A screen of crystals of three elements by density

Among 11 crystals of three elements, we look for one with a density of 5.54 g/cm³, within 0.20 g/cm³, calculating each candidate separately with PET-OMAD-S+D3(BJ) in UPET. Each candidate is listed here with its mean atomic mass, which needs no new calculation.

| candidate | structure | mean atomic mass (u) |
|---|---|---|
| Al4As3P | Amm2 | 45 |
| MgSiN2 | I-42d | 20 |
| GaAl3As4 | P-43m | 56 |
| In4As3P | Amm2 | 89 |
| TaAsO4 | Cmmm | 53 |
| W2TeSe3 | P3m1 | 122 |
| Si3Ge3N8 | P-6 | 30 |
| Bi2TeSe | P3m1 | 156 |
| In4Sb3As | P-43m | 112 |
| Al3Ga2Sb5 | Imm2 | 83 |
| Cu4BrCl3 | P-43m | 55 |

Earlier results indicate that, for crystals of three elements, the density is mostly higher where the mean atomic mass is higher. The choice of candidates follows this pattern. The search begins with W2TeSe3. Its density is 10.22 g/cm³. To bring the value down, the search moves to a lower mean atomic mass. With 30 u, Si3Ge3N8 is chosen, and it gives 4.38 g/cm³. A linear estimate from the last two results places the target near a mean atomic mass of 48 u. The closest remaining candidate is Al4As3P (45 u), which yields 3.49 g/cm³. Contrary to the rule of thumb, Al4As3P took the value further from the target. The mean atomic mass is clearly not all that counts, and the search continues. To bring the value up, the search moves to a higher mean atomic mass. With 83 u, Al3Ga2Sb5 is chosen, and it gives 4.93 g/cm³. A linear estimate based on the last two results points to a mean atomic mass of about 99 u, and In4As3P, the nearest remaining candidate at 89 u, yields 5.56 g/cm³. This crystal is the one that was looked for, and the search ends here.